The aim is to find the biaxial strain in the (100) plane at which HfTiO4 (Pmc2_1) has an in-plane stress of −0.48 GPa, within 0.10 GPa. The in-plane stress is calculated with PBEsol in the unnamed plane-wave code. Calculations are available only at -1.5, -0.75, +0.75 and +1.5 %.

The first run, at +1.5 %, gives 2.48 GPa.

So far the value is too high. The next setting, −0.75 %, is chosen on the side indicated by the fact that more stretching needs more tensile stress, and it gives −0.53 GPa.

With this result inside the tolerance, the search is complete after two runs.

Exactly −0.48 GPa would require about −0.713 %, as interpolation between the runs shows.